The aim is a crystal among 12 crystals that contain iron whose volume per atom is 14.00 Å³, within 0.30 Å³. The volume per atom is obtained with PBE in VASP 6.6.1 for one candidate after another. Known values of the mean atomic mass for all candidates are given below.

| candidate | mean atomic mass (u) |
|---|---|
| PrFe3Ni7 (R-3c) | 65.4 |
| SmFe6As3P (P-6m2) | 67.4 |
| MnFeNi (Fmm2) | 56.5 |
| GdFe2Ge2 (I4/mmm) | 82.8 |
| SmFe4P12 (Im-3) | 43.8 |
| V3MnFeGe3 (P-31m) | 60.2 |
| Nd3Fe3Ge7 (Amm2) | 85.3 |
| Ba3Al2Fe3 (P6_3/mmc) | 79.2 |
| Cr3Fe (Fm-3m) | 53.0 |
| FePdSi2 (P2_1) | 54.6 |
| DyFe10Re2 (Immm) | 84.1 |
| YCrFe11 (Imm2) | 58.1 |

Earlier results for crystals that contain iron show that those with a higher mean atomic mass mostly have a larger volume per atom. This trend guided the choice of candidates. A first calculation for Ba3Al2Fe3 yields 26.61 Å³. With the value too high, the next candidate is SmFe4P12, with a lower mean atomic mass (43.8 u). It yields 13.94 Å³. This crystal meets the target of 14.00 Å³, so the search stops here.